The task: among 9 crystals of four elements, find one with an elastic constant C11 of 74.4 GPa, within 7.0 GPa. Each candidate is calculated in turn with MACE-MPA-0+D3(BJ) in MACE.

Earlier calculations give the volume per atom of each candidate. The table lists them.

```
candidate   structure  volume per atom (Å³)
AlCd2CuTe4      I-42m                  31.0
Zr2TiSiO8         I-4                  10.6
Ag2HgSiTe4      I-42m                  31.1
Mg3Zn4CdO8       P3m1                  12.5
NaCaIn3P4       P-43m                  26.2
ScBiSeO2         I4mm                  16.4
Na2TlAgO2        I4mm                  17.4
LaSc2RuO6          R3                  12.6
Ba2SiGeN4         I-4                  15.0
```

The choice is guided by earlier results. In crystals of four elements, a larger volume per atom mostly comes with a lower elastic constant C11.

The first candidate is ScBiSeO2. Its elastic constant C11 comes out at 164.1 GPa. The value is above the target. Next is NaCaIn3P4, with a larger volume per atom of 26.2 Å³. It gives 75.0 GPa. It meets the tolerance. This crystal is the answer, found after two runs.